Crystals with the half-Heusler structure that contain bismuth: which one has the wanted minimum optical phonon frequency

Which of 8 crystals with the half-Heusler structure that contain bismuth has a minimum optical phonon frequency of 123.2 cm⁻¹, within 5.0 cm⁻¹? Candidates are calculated one at a time with LDA using GPAW 26.7.0.

The following values of the mean nearest-neighbour distance were calculated earlier. There is one per candidate.

| candidate | mean nearest-neighbour distance (Å) |
|---|---|
| LiMgBi | 2.8864 |
| YPtBi | 2.8514 |
| LaPtBi | 2.9497 |
| TiCoBi | 2.5493 |
| MgCuBi | 2.7083 |
| CaLiBi | 3.0568 |
| LiPbBi | 3.1219 |
| LuPtBi | 2.8206 |

Earlier results for crystals with the half-Heusler structure that contain bismuth show a trend. Those with a larger mean nearest-neighbour distance mostly have a lower minimum optical phonon frequency. This trend guides the choice of candidates.

The first candidate is LaPtBi. Its minimum optical phonon frequency comes out as 91.2 cm⁻¹.

The last result is too low. A smaller mean nearest-neighbour distance should help, so YPtBi (2.8514 Å) is calculated. It gives 120.2 cm⁻¹.

This crystal reaches 123.2 cm⁻¹ within the tolerance. The search stops here.